This section looks at the minimum direct gap of SiGe5N8 (I-4). We look for the shear strain between [100] and [001] where it equals 2.79 eV, within 0.02 eV. All runs use r2SCAN in the unnamed code. The runs are limited to 0, +2.25, +4.5 and +6.75 %.

We begin with a run at 0 %. It gives 2.86 eV.
The search started at one end of the range, and the result was too high. That leaves only the settings on one side. I chose +4.5 % for the next run. The result was 2.68 eV.
A linear estimate from the last two runs gives about +1.7 %. The closest setting we have is +2.25 %. The run there gives 2.80 eV.
That is close enough to the target of 2.79 eV. The search stops here.